### Determination of the biaxial strain in the (010) plane that yields a prescribed minimum direct gap in Na2CO3 (C2/m)

The biaxial strain in the (010) plane at which the minimum direct gap of Na2CO3 (C2/m) reaches 3.81 eV, within 0.01 eV, is sought here by calculations with PBE in VASP 6.6.1. The settings considered here are restricted to 0, +1, +2 and +3 %.

The first run, at +3 %, yields 3.64 eV. The first calculation used the setting at one end of the range and gave a value below the target. The search was accordingly restricted to the remaining side, where +1 % yielded 3.81 eV. The target is thus reached within the tolerance, and the search was completed after two runs.